At what biaxial strain in the (001) plane does the density of Ba2TiPbO6 (Fm-3m) come to 7.43 g/cm³, within 0.02 g/cm³? This is settled by calculations with UPET 0.3.1 using PET-OMat-S. In practice this question can only be addressed at -3.6, -2.4, -1.2 and 0 %, since these are the only settings at which runs are possible.

Starting at 0 %, one obtains 7.08 g/cm³. The result so far was too low, and since stretching a crystal usually lowers its density, the next run used −1.2 %, which gave 7.19 g/cm³.

Linear estimation from the two most recent results places the target near −3.8 %. The closest setting on offer is −3.6 %, where the result is 7.42 g/cm³. As this result falls within the tolerance around the target of 7.43 g/cm³, the search stopped at this point.